## Searching crystals that contain molybdenum for a target Fermi velocity

The aim is to find, among 10 crystals that contain molybdenum, one with a Fermi velocity of 5.6 ×10⁵ m/s to within 0.1 ×10⁵ m/s. Each candidate was calculated in turn with LDA in Quantum ESPRESSO 7.5. Relaxation of the structures had been done with r2SCAN ahead of these runs. The candidates with their known mean atomic mass:

\begin{tabular}{lr}
\hline
candidate & mean atomic mass (u) \\
\hline
AlMoN2 (P-3m1) & 37.74 \\
LiMoO2 (R-3m) & 33.72 \\
Mo2N (R-3m) & 68.64 \\
TiMoN2 (R-3m) & 42.96 \\
NbMoN2 (P-3m1) & 54.22 \\
MoB (Cmcm) & 53.38 \\
CrMoN2 (P-3m1) & 43.99 \\
TiMo (Cmmm) & 71.91 \\
NbMoN2 (R-3m) & 54.22 \\
ZrMoN2 (P-6m2) & 53.80 \\
\hline
\end{tabular}

For crystals that contain molybdenum, earlier results show that a higher mean atomic mass mostly goes with a lower Fermi velocity. The choice of candidate follows this.

The first candidate is NbMoN2 (R-3m), with a Fermi velocity of 5.2 ×10⁵ m/s.

Too low. A lower mean atomic mass should help, so MoB (53.38 u) comes next, giving 5.6 ×10⁵ m/s.

This meets the target of 5.6 ×10⁵ m/s, so it is the crystal in question.